Setting the volume per atom of AlGaIn3Sb5 (Cm) by strain along [100] under uniaxial stress

I ran PET-MAD-S 1.6+D3(BJ) in UPET 0.3.1 to find the strain along [100] under uniaxial stress at which AlGaIn3Sb5 (Cm) reaches a volume per atom of 32.17 Å³. The tolerance was 0.01 Å³. The settings available to me are 0, +0.5, +1 and +1.5 %, and nothing in between.

Starting at +1.5 %, I got 32.25 Å³. The current value is too high. The relevant fact here is that stretching a crystal usually gives it more volume. Following it, the next setting is +1 %. That run gives 32.17 Å³. That result meets the target within the tolerance. No further runs are needed.